Among 10 crystals that contain tellurium, a crystal with a Fermi velocity of 7.0 ×10⁵ m/s, within 0.1 ×10⁵ m/s, is sought. The candidates are calculated individually with LDA in FLEUR. Prior to these calculations, all structures were relaxed using rVV10. The table below gives the known mean atomic mass for every candidate.

| candidate | structure | mean atomic mass (u) |
|---|---|---|
| ZrTe2 | CdI2 type | 115.5 |
| CrTe2 | CdI2 type | 102.4 |
| HgSnTeSe | R3m | 131.5 |
| TiTe2 | CdI2 type | 101.0 |
| GeTe | zinc blende | 100.1 |
| IrTe2 | CdI2 type | 149.1 |
| MoTe2 | CdI2 type | 117.0 |
| CdSnTeSe | R3m | 109.4 |
| FeTe | P4/nmm | 91.7 |
| RhTe2 | CdI2 type | 119.4 |

Earlier results for crystals that contain tellurium show that those with a higher mean atomic mass mostly also have a higher Fermi velocity. This relation guides the choice of the next candidate. TiTe2 is calculated first. Its Fermi velocity is 3.7 ×10⁵ m/s. Since the value falls short of the target, the next candidate has a higher mean atomic mass. This is HgSnTeSe (131.5 u), which yields 7.0 ×10⁵ m/s. With this result inside the tolerance, the crystal is identified and the search stops.